Which biaxial strain in the (001) plane gives NbWO4 (Cmmm) a minimum optical phonon frequency of 141.15 cm⁻¹, within 3.00 cm⁻¹? Runs with PET-MAD-S 1.6 in UPET are carried out until this is settled. The setup permits calculations at 0, +1.5, +3 and +4.5 %, and no other values can be chosen.

The first run, at 0 %, gives 105.92 cm⁻¹. An extreme setting was tried first. Its result falls short of the target, which leaves settings on one side only. Next: +1.5 %, with 143.22 cm⁻¹. The result falls within the tolerance, and the search stops after two runs.